**A search for change in volume per atom among platinum-doped crystals**

Target: a change in volume per atom of 2.1 %, within 0.1 %. Candidates: 14 platinum-doped crystals. Method: PBEsol in VASP 6.6.1, one calculation per candidate.

Here is the distance to the site's neighbours for each candidate, taken from earlier calculations.

| candidate | crystal structure | defect | mean distance to neighbours (Å) |
|---|---|---|---|
| Ba6Ni5O15 | R32 | Pt-doped, cell of 26 atoms | 2.012 |
| CoSi2 | R-3m | Pt-doped, −1% biaxial strain in the (111) plane, cell of 24 atoms | 2.438 |
| La2FeCoSi2 | P-4m2 | Pt-doped, cell of 24 atoms | 2.429 |
| CuRh2Se4 | spinel | Pt-doped, cell of 28 atoms | 2.499 |
| LuPd3 | Cu3Au type | Pt-doped, cell of 32 atoms | 2.833 |
| IrRu5 | R32 | Pt-doped, cell of 24 atoms | 2.684 |
| CuBiSeO | P4/nmm | Pt-doped, cell of 32 atoms | 2.808 |
| Ti2ZnPd | P4/mmm | Pt-doped, −1% biaxial strain in the (001) plane, cell of 32 atoms | 2.883 |
| ZnO | zinc blende | Pt-doped, cell of 32 atoms | 2.155 |
| Al2CuRu | Cmme | Pt-doped, cell of 32 atoms | 2.697 |
| InPd5As | P4/mmm | Pt-doped, cell of 28 atoms | 2.828 |
| Co3IrSi4 | R3 | Pt-doped, cell of 32 atoms | 2.607 |
| Cs2PdI6 | Fm-3m | Pt-doped, cell of 36 atoms | 2.676 |
| BaNiO3 | P6_3mc | Pt-doped, cell of 30 atoms | 2.013 |

The choice is guided by a trend seen earlier for platinum-doped crystals: those with a larger distance to the site's neighbours tend to have a smaller change in volume per atom.

The first candidate is Pt-doped Cs2PdI6, with a change in volume per atom of 1.3 %. Too low, so the next pick has a smaller distance to the site's neighbours. That is Pt-doped CoSi2, at 2.438 Å, and it comes out at 2.1 %. This crystal fits the target, and the search ends here.